### Pressure as a means of setting the minimum direct gap of Al2GaInN4 (P-6m2)

The following runs, performed with PBEsol in VASP, seek the pressure that brings the minimum direct gap of Al2GaInN4 (P-6m2) to 1.92 eV, with a tolerance of 0.01 eV. Calculations are available only at the following settings: 0, 2, 4, 6 and 8 GPa.

At 8 GPa, the initial calculation yields 1.98 eV. At the extreme setting used first, the value was too high. This leaves only the settings on one side to be tried. The run at 6 GPa gives 1.92 eV. The result is within the tolerance, so no further run is needed. In total, two runs were made.